For Nb2CO2 (single layer), the aim is a work function of 5.75 eV, within 0.01 eV, and the biaxial strain in its plane needed for it is sought through calculations with PBE in Quantum ESPRESSO. Runs could be performed at -2, -1, 0, +1 and +2 % and at no other settings.

At +2 %, the first run yields 5.66 eV. With the first run placed at the extreme end of the range and its result too low, the search could only move in one direction. 0 % was therefore tried next, giving 5.75 eV. The result falls within the tolerance, which concluded the search.